Question: which of 11 crystals of four elements has an effective electron mass of 0.764 mₑ, within 0.020 mₑ? The effective electron mass is calculated with PBEsol in VASP, one candidate at a time. Earlier calculations give the minimum direct gap of each candidate:

```
candidate    structure  minimum direct gap (eV)
WGePbO6             P2                     3.68
NaLiGa2Se4      C222_1                     1.89
Ca3ZrTi2O9      P4/mmm                     1.76
NaScZr2O6         Pmm2                     3.33
Mg2ZrHfO6        Fm-3m                     0.78
BaCaC2O6          R-3m                     4.18
Mg3Pb3Se2S4         Cm                     1.18
LaYSi2O7            C2                     4.76
ScBiSeO2          I4mm                     1.98
Zn3HgSe2S2        P3m1                     0.67
Zr2SnPb3O9        P4mm                     2.56
```

Trend for crystals of four elements: larger minimum direct gap, mostly larger effective electron mass. Used to guide the search.

Starting with Mg2ZrHfO6 gives an effective electron mass of 0.237 mₑ.

The result is below the target. Zr2SnPb3O9 has a larger minimum direct gap (2.56 eV) and is tried next. It gives 0.342 mₑ.

Too low, so the search moves to a larger minimum direct gap. BaCaC2O6 has 4.18 eV and gives 0.763 mₑ.

That matches 0.764 mₑ. Search done after three runs.